### Selection of crystals that contain oxygen by density

Which of 14 crystals that contain oxygen has a density of 6.34 g/cm³, within 0.10 g/cm³? The density is calculated for one candidate at a time with r2SCAN in VASP. The candidates, with their known mean atomic mass:

| candidate | structure | mean atomic mass (u) |
|---|---|---|
| Y4SiO8 | C2/m | 39 |
| InAuO | P4_222 | 109 |
| KBaHfNbO6 | F-43m | 54 |
| ZnCdO2 | P3m1 | 52 |
| TiMnO3 | R-3 | 30 |
| ScGa3O6 | R3 | 35 |
| Ba2SrCaTi4O12 | I4mm | 39 |
| ZrHf2TiO8 | P-42m | 52 |
| MnGeO3 | R-3 | 35 |
| Sr3Ga2O6 | I4/mmm | 45 |
| KSrTaNbO6 | F-43m | 50 |
| SiO2 | rutile | 20 |
| LaYTa2O8 | C2 | 60 |
| MgZn2CdO4 | C2 | 41 |

Candidates are selected according to a trend among crystals that contain oxygen: earlier results show that a higher mean atomic mass mostly goes with a higher density.

For Y4SiO8, the first candidate, the density comes out as 4.78 g/cm³.

Since the value is too low, LaYTa2O8 follows, with its higher mean atomic mass of 60 u. The result is 7.61 g/cm³.

To lower the result, Sr3Ga2O6, with a lower mean atomic mass of 45 u, is calculated next: 5.49 g/cm³.

To raise the result, KBaHfNbO6, with a higher mean atomic mass of 54 u, is calculated next: 6.62 g/cm³.

The value is too high. KSrTaNbO6 is calculated next, because its mean atomic mass of 50 u is lower. The result is 6.36 g/cm³.

It is thus the crystal sought, found after five runs.